We search 9 point defects in crystals that contain magnesium for a substitution energy of 0.878 eV, within 0.200 eV. Each candidate is calculated in turn with LDA in SIESTA. Earlier calculations give the distance to the site's neighbours of each candidate. The table lists these values.

| candidate | crystal structure | defect | mean distance to neighbours (Å) |
|---|---|---|---|
| MgAgSb | half-Heusler | S-doped, cell of 24 atoms | 2.7449 |
| CaMg2Bi2 | P-3m1 | Sn-doped, cell of 30 atoms | 2.9691 |
| Mg4TeSe3 | P-43m | Sb-doped, cell of 32 atoms | 2.7683 |
| Mg3SeS2 | P3m1 | Te-doped, cell of 24 atoms | 2.7001 |
| Mg4GeSnO8 | P3m1 | Ag-doped, cell of 28 atoms | 2.2823 |
| MgWO4 | P2/c | Se-doped, cell of 24 atoms | 2.2971 |
| MgCdI2Br2 | Pmm2 | Se-doped, cell of 24 atoms | 2.5587 |
| Mg2Si | antifluorite | P-doped, cell of 24 atoms | 2.7601 |
| MgO2 | Pa-3 | Pb-doped, cell of 48 atoms | 2.4175 |

The choice follows a trend seen in earlier results for point defects in crystals that contain magnesium. Those with a larger distance to the site's neighbours mostly have a lower substitution energy. The first candidate is Te-doped Mg3SeS2. Its substitution energy comes out at 1.638 eV. Since the result is too high, Sb-doped Mg4TeSe3 comes next. Its distance to the site's neighbours of 2.7683 Å is larger. The calculation gives 3.265 eV. This result goes the wrong way. By the rule of thumb, Sb-doped Mg4TeSe3 should have come closer. Clearly the distance to the site's neighbours is not the only factor. The search continues. Since the result is too high, Sn-doped CaMg2Bi2 comes next. Its distance to the site's neighbours of 2.9691 Å is larger. The calculation gives 0.764 eV. This crystal meets the target of 0.878 eV. No more candidates need testing.